Problem: find the pressure for which the calculated basal-plane lattice thermal conductivity at 300 K of GaBP2 (P-4m2) lies within 0.60 W/(m K) of 85.68 W/(m K). Method: PET-OMat-S, in UPET. Only the following settings are available for runs: 0, 1.5, 3 and 4.5 GPa.

We begin at 0 GPa and obtain 77.25 W/(m K). An initial calculation at the limit of the range gave a value below the target. Only settings in one direction are therefore left, and 1.5 GPa follows with 81.84 W/(m K). The linear estimate from the last two runs is about 2.8 GPa. The nearest setting we can use is 3 GPa, and it yields 85.88 W/(m K). We have reached the target of 85.68 W/(m K) within the tolerance, which ends the search.